Calculations with PBE0@PBE in GPAW 26.7.0 were performed for one candidate at a time, to identify which of 13 crystals of space group Amm2 has a minimum direct gap of 2.2 eV within 0.2 eV. The structures used in these calculations had previously been relaxed with PBEsol. The candidates and their known values of mean atomic mass are given in the table below.

| candidate | mean atomic mass (u) |
|---|---|
| BaCaZr2O6 | 45.6 |
| CaZnCd2O4 | 49.3 |
| Zr3HfO8 | 48.3 |
| Mg7HgTe2Se6 | 68.7 |
| Li5PS4Cl2 | 22.1 |
| GaInB2N4 | 32.8 |
| NbPb2SbO6 | 72.5 |
| KYHf2S6 | 67.7 |
| Zr3HfSe8 | 90.3 |
| BaSi2PbO6 | 49.7 |
| Ca2ZrGeO6 | 34.0 |
| MgZnCd2O4 | 47.3 |
| Zr3HfS8 | 59.1 |

For crystals of space group Amm2, earlier results indicate that the minimum direct gap tends to be smaller when the mean atomic mass is higher. This was used to select the next candidate.

The search starts with MgZnCd2O4, which gives 2.6 eV.

Since the value exceeds the target, BaSi2PbO6 was taken next because of its higher mean atomic mass of 49.7 u. The result is 5.4 eV.

Against the rule of thumb, BaSi2PbO6 lies further from the target. Other factors than the mean atomic mass evidently matter. The search continues. To lower the result, a candidate with a higher mean atomic mass was selected: Zr3HfSe8, with 90.3 u. It gives 2.0 eV.

With this result within the tolerance, the search is complete. It required three runs.